Finding a given work function among films with (001) faces that contain silicon

We look for a work function of 3.6 eV, within 0.1 eV, among 11 films with (001) faces that contain silicon. Each candidate gets its own PBE calculation in VASP.

We start from earlier calculations of the mean nearest-neighbour distance. The table gives it for every candidate.

```
candidate	crystal structure	film	mean nearest-neighbour distance (Å)
RhSi(001)	P2_13	7.1 Å	2.4359
CoPtSi2(001)	P2_1	4.8 Å	2.3479
CoSi(001)	P2_13	6.6 Å	2.3061
Ta2WSi6(001)	C222	6.6 Å	2.5796
ZrSi(001)	Cmcm	13.2 Å	2.5826
HfPdSi(001)	Pnma	15.2 Å	2.5733
PdSi(001)	Pnma	15.4 Å	2.4470
CoIrSi2(001)	P2_1	4.6 Å	2.3315
TiVSi4(001)	P2/c	4.1 Å	2.4198
W2MoSi6(001)	Fmmm	13.7 Å	2.5547
TiNiSi(001)	Pnma	14.1 Å	2.3988
```

Among films with (001) faces that contain silicon, those with a larger mean nearest-neighbour distance mostly have a smaller work function. We use this trend to choose the next candidate.

The first candidate is Ta2WSi6(001). Its work function comes out at 4.1 eV.

Too high. Next comes ZrSi(001), whose mean nearest-neighbour distance is larger at 2.5826 Å. Its result is 3.6 eV.

Its result meets the target of 3.6 eV. This crystal is the answer.